**Searching crystals of space group P-31m for one with a wanted density**

The question was which of 14 crystals of space group P-31m comes to a density of 14.398 g/cm³, within 0.500 g/cm³. I calculated the density one candidate at a time with r2SCAN in the unnamed code.

For every candidate the mean atomic mass was already available, as the table below shows.

\begin{tabular}{lr}
\hline
candidate & mean atomic mass (u) \\
\hline
Ni2Ir7 & 162.55 \\
Sc6O & 40.82 \\
Ag2Pd7 & 106.74 \\
PbSb2O6 & 60.75 \\
Ta2N & 125.30 \\
Mn2ZnO6 & 30.14 \\
V6CN2 & 38.41 \\
W2N & 127.23 \\
Mn2N & 41.29 \\
MgSn2Br6 & 82.35 \\
ZrGe2O6 & 36.94 \\
MgPb2Br6 & 102.01 \\
Nb6CN2 & 66.38 \\
Ta6CN2 & 125.08 \\
\hline
\end{tabular}

In earlier results for crystals of space group P-31m, the ones with a higher mean atomic mass mostly have a higher density too, so I picked candidates with that in mind.

To begin with I took Mn2ZnO6, which gave 5.196 g/cm³. Being too low, the result pointed to a crystal with a higher mean atomic mass. That was Ag2Pd7, at 106.74 u, with a result of 11.519 g/cm³. A straight line through the last two results puts the target at a mean atomic mass of about 141.62 u. Of the crystals left, W2N comes nearest, at 127.23 u, and it gave 17.238 g/cm³. The last two results, joined by a straight line, point to a mean atomic mass of about 117.05 u. Among the remaining crystals Ta6CN2 is closest, with 125.08 u, and it gave 15.451 g/cm³. We have now finished four runs without finding a suitable crystal. Taken together, the search rule and the results suggest a mean atomic mass somewhere between 106.74 u and 125.08 u, with 14.398 g/cm³ as the value we were after, but there is no candidate left to try in that range. For reference, the closest value came from Ta6CN2, which gave 15.451 g/cm³.